We ask at which biaxial strain in the (001) plane the density of Nb3Ni4WSi4 (Pm) reaches 8.753 g/cm³, within 0.010 g/cm³, and answer with LDA calculations in SIESTA. Runs are available at -2.4, -1.6, -0.8 and 0 % and at no other setting.

The first run, at -2.4 %, gives 8.982 g/cm³. The value so far is too high. Since stretching a crystal usually lowers its density, the search moves to -1.6 %, which gives 8.909 g/cm³. A straight line through the two latest points meets the target near +0.11 %. At 0 %, the closest available setting, we obtain 8.760 g/cm³. This is within the tolerance, so the search ends.